We look for a crystal among 12 crystals of four elements whose elastic constant C12 is 91 GPa, to within 6 GPa. Each candidate is calculated in turn, using SevenNet-0 in SevenNet. Earlier calculations give the mean nearest-neighbour distance for every candidate. The following table lists them.

| candidate | mean nearest-neighbour distance (Å) |
|---|---|
| Sr6SeCN2 (P4/mmm) | 2.7317 |
| Lu2GaInO6 (P-6m2) | 2.0715 |
| ZrPbS2F2 (P4mm) | 2.5347 |
| TiPbSeO2 (P4/mmm) | 2.2810 |
| Ta2WCN2 (P3m1) | 2.2143 |
| TiNb3CN3 (R3m) | 2.1806 |
| TaNb3CN3 (P3m1) | 2.0101 |
| Ba2Hf3PbO9 (P4/mmm) | 2.2616 |
| Na2Li2I2O (I4/mmm) | 2.3428 |
| LuY2ScO6 (P3m1) | 2.2222 |
| BaSiCO (P3m1) | 1.9766 |
| ZnIn4CdO8 (F-43m) | 2.1575 |

Earlier results for crystals of four elements show that those with a larger mean nearest-neighbour distance mostly have a lower elastic constant C12. This trend guides the choice of candidates.

1. The search begins with ZrPbS2F2, which gives an elastic constant C12 of 22 GPa.
2. This is too low. A crystal with a smaller mean nearest-neighbour distance is next: Na2Li2I2O, with 2.3428 Å. It gives 8 GPa.
3. Against the trend, Na2Li2I2O gives a result further from the target. The search goes on, with mean nearest-neighbour distance as a guide but not a rule. With the value below the target, Lu2GaInO6 is tried next for its smaller mean nearest-neighbour distance of 2.0715 Å. The result is 129 GPa.
4. From a linear estimate through the last two points, the target lies at a mean nearest-neighbour distance of about 2.1567 Å. ZnIn4CdO8, at 2.1575 Å, comes closest and returns 110 GPa.
5. A straight line through the last two results puts the target at a mean nearest-neighbour distance of about 2.2435 Å. Of the crystals left, Ba2Hf3PbO9 comes nearest with 2.2616 Å, and it gives 95 GPa.

This is the crystal that was looked for. No further candidates need to be checked.